I tried to determine the pressure at which PtSnS4 (P2/m) reaches a band gap of 0.41 eV, allowing a deviation of 0.02 eV. All runs were done with PBE+D3(BJ) in the unnamed plane-wave code. I could only run the calculations at 0, 1, 2 and 4 GPa.

My first run, at 0 GPa, gave 0.70 eV.

The starting setting was already at the limit of the range, and the value was too high, so only one direction was left to search. The run with 1 GPa gave 0.53 eV.

A linear estimate from the last two runs put the target at about 1.7 GPa. I could not use that value exactly, so I ran 2 GPa instead and obtained 0.40 eV.

Since this lies within the tolerance, I took it as the final result and stopped.